# ZrTi3Si8 (Amm2): finding the share of Si replaced by Ge that gives the wanted lattice parameter b

The task: find the share of Si replaced by Ge at which ZrTi3Si8 (Amm2) has a lattice parameter b of 3.5777 Å, within 0.0005 Å. We use PET-MAD-S 1.6 in UPET 0.3.1 for each run. The calculations can be done at 0, 4.17, 6.25 and 12.5 %. No other settings are available.

First run: at 12.5 %, we get 3.5849 Å. The first run sat at one end of the settings, and the value was too high. There is nowhere to go but the other way. So the next run uses 4.17 %, which gives 3.5763 Å. From the last two runs, a linear estimate puts the target at about 5.5 %. We take 6.25 %, the closest available. It gives 3.5786 Å. Neither 4.17 % nor 6.25 % gives a result within the tolerance. These two settings sit next to each other, and 3.5777 Å lies between what they give. So there is no setting left to try. The nearest result comes from 6.25 %: 3.5786 Å. Joining the two results with a straight line gives about 5.4 % for the target.

For reference, the table collects every run described so far. They appear in the order they were made.

| share replaced (%) | b (Å) |
|---|---|
| 12.5 | 3.5849 |
| 4.17 | 3.5763 |
| 6.25 | 3.5786 |